Candidate search for a specified formation energy among crystals that contain sodium

Among 12 crystals that contain sodium, a crystal with a formation energy of -2.6279 eV/atom, within 0.1000 eV/atom, was sought. Candidates were calculated one after another using PBEsol in VASP.

The following values of volume per atom, one per candidate, came from earlier calculations.

| candidate | structure | volume per atom (Å³) |
|---|---|---|
| NaTi2O4 | Imm2 | 11.983 |
| KNaMgF4 | I4mm | 13.707 |
| Na6AgAuO2 | Fm-3m | 19.117 |
| Na2Li | P-3m1 | 30.861 |
| Rb3NaF4 | Pm-3m | 20.401 |
| NaI | rock salt | 32.651 |
| NaGaTeS | R3m | 29.524 |
| Na4AuPd3Pb4 | C222 | 22.358 |
| NaBr2Cl | P4/mmm | 31.485 |
| NaZr2BiO6 | Pmm2 | 14.123 |
| Na2AlIn | F-43m | 22.384 |
| NaPCO | R3m | 20.745 |

In earlier results for crystals that contain sodium, a higher formation energy was mostly found where the volume per atom was larger. This trend guided the search.

1. The first calculation, for Na6AgAuO2, gave -0.7047 eV/atom.
2. To bring the value down toward the target, NaTi2O4 was taken next for its smaller volume per atom of 11.983 Å³. The result was -2.7826 eV/atom.
3. A straight line through the last two results put the target at a volume per atom of about 12.514 Å³. Of the remaining candidates, KNaMgF4 came nearest, with 13.707 Å³, and it gave -3.0910 eV/atom.
4. Contrary to the rule of thumb, KNaMgF4 moved the result away from the target. This showed that volume per atom alone did not decide the outcome, and the search went on. Being too low, the value called for a crystal with a larger volume per atom. NaZr2BiO6, at 14.123 Å³, was chosen and gave -2.6553 eV/atom.

This crystal met the tolerance, and the search ended with it. In total, four runs were made.